**Required thickness of a film with (100) faces for a given mean nearest-neighbour distance of VReSi4 (C2/m)**

I want to know at what thickness of a film with (100) faces the mean nearest-neighbour distance of VReSi4 (C2/m) comes to 2.534 Å, within 0.001 Å, and I determine this from PBE calculations run in GPAW 26.7.0. The settings open to me are 3.9, 7.7, 11.6 and 15.4 Å. Nothing in between can be run.

The first run, at 3.9 Å, gives 2.516 Å. I began at one end of the available settings. The value was too low, so the only settings left to try were on one side, and I continued with 7.7 Å. It gave 2.526 Å. That step went the right way but not far enough, so I moved on to 11.6 Å. It gives 2.534 Å. This is close enough to the target of 2.534 Å, and the search ends after three runs.